# Data for crystals of two elements: locating a given maximum atomic spin moment

A maximum atomic spin moment of 1.01 μB, to within 0.06 μB, is sought among 8 crystals of two elements. Each candidate in turn is calculated with SCAN in VASP 6.6.1. Before these calculations, the crystal structures were relaxed with PBE.

Values of the density of states near the Fermi level for all candidates, obtained in earlier calculations, are collected in the table below.

| candidate | DOS within 0.2 eV of the Fermi level (states/eV per atom) |
|---|---|
| Ni3Pt (P-6m2) | 0.76 |
| CrAs (NiAs type) | 0.47 |
| CoGe2 (CdI2 type) | 0.56 |
| CoCu (WC type) | 0.48 |
| MnSi (P2_13) | 0.30 |
| VSe (NiAs type) | 0.25 |
| Fe3Si (Pm-3n) | 0.45 |
| NiPt (R-3m) | 0.38 |

Previous work on crystals of two elements shows that a higher density of states near the Fermi level usually goes with a smaller maximum atomic spin moment. Within crystals of two elements, this serves as a guide when choosing which candidate to calculate.

The first calculation, for CoCu, yields 1.91 μB. Too high, so the search moves to a higher density of states near the Fermi level. CoGe2, at 0.56 states/eV per atom, yields 0.99 μB. This is the crystal sought, as its value is close enough to 1.01 μB.